### Picking one of the films that contain oxygen by its electron affinity

Out of 11 films that contain oxygen, I wanted one whose electron affinity came to 5.37 eV within 0.10 eV. I ran HSEsol calculations in VASP, one candidate after another. The structures were not relaxed in these runs, as that had already been done with PBEsol.

The table below lists the band gap of each candidate, taken from earlier calculations.

```
candidate,crystal structure,film,band gap (eV)
SnSO(001),P2_13,5.7 Å,1.4
Ag2O(111),Pn-3m,8.1 Å,1.6
Y6Sc3Al3S4O14(11-20),–,"8 Å, S at the surface",4.4
TiSiN2O(010),Cc,5.8 Å,3.2
KBrO3(11-20),R3m,5.9 Å,6.1
CdO(11-20),wurtzite,7.2 Å,1.9
CuScO2(11-20),–,"10 Å, Sc at the surface",3.6
Zn3CdO4(11-20),P3m1,8.2 Å,2.4
TiGe2O6(001),C2,11.6 Å,5.3
SnO2(100),rutile,7.1 Å,3.0
TiGeO4(100),Pmn2_1,8.7 Å,3.8
```

Earlier results for films that contain oxygen showed that those with a larger band gap mostly had a smaller electron affinity, so I used that to guide the choice.

The search began with Y6Sc3Al3S4O14(11-20), for which I got 3.54 eV.

That was too low, so I took a crystal with a smaller band gap next: Zn3CdO4(11-20), with a band gap of 2.4 eV. It gave 4.60 eV.

The result was below the target, so the next candidate needed a smaller band gap. I chose Ag2O(111) (1.6 eV), which gave 4.27 eV.

The step to Ag2O(111) led away from the target, against expectation, so the band gap did not tell the whole story. The search continued. Since the value was too low, I went for SnSO(001), with a smaller band gap of 1.4 eV. It came out at 5.37 eV.

That matched the target of 5.37 eV within the tolerance, which made this crystal the answer.